This entry seeks a crystal with a Debye temperature of 420 K, within 9 K, among 12 crystals that contain lanthanum. Each candidate is calculated in turn with MACE-MPA-0+D3(BJ), using MACE. For each candidate, the mean nearest-neighbour distance has already been calculated. The values are as follows.

| candidate | mean nearest-neighbour distance (Å) |
|---|---|
| K2LaScTe4 (C2/m) | 3.119 |
| LaYAl2O6 (P-3m1) | 1.950 |
| La2SeO6 (C2/c) | 1.991 |
| LaTaSn2O6 (C2/m) | 2.097 |
| LaYTa2O8 (C2) | 1.987 |
| LaLu5ScAlO12 (Cm) | 2.034 |
| LaGaIn2O6 (R3) | 2.079 |
| LaIn2PO6 (P-3m1) | 2.173 |
| La2ScAlO6 (R-3) | 2.029 |
| La2ZnO4 (I4/mmm) | 2.138 |
| LaYS3 (P3m1) | 2.776 |
| LaLu5Sc2O12 (Cm) | 2.122 |

In earlier results for crystals that contain lanthanum, those with a larger mean nearest-neighbour distance have mostly shown a lower Debye temperature. The search makes use of this.

Starting with La2SeO6, one obtains 362 K. The value lies below the target, so LaYAl2O6, whose mean nearest-neighbour distance of 1.950 Å is smaller, is calculated next, giving 459 K. With the result above the target, LaYTa2O8 follows, having a mean nearest-neighbour distance of 1.987 Å, which is larger. Its result is 418 K. That result is within the tolerance, and this crystal is therefore the one sought.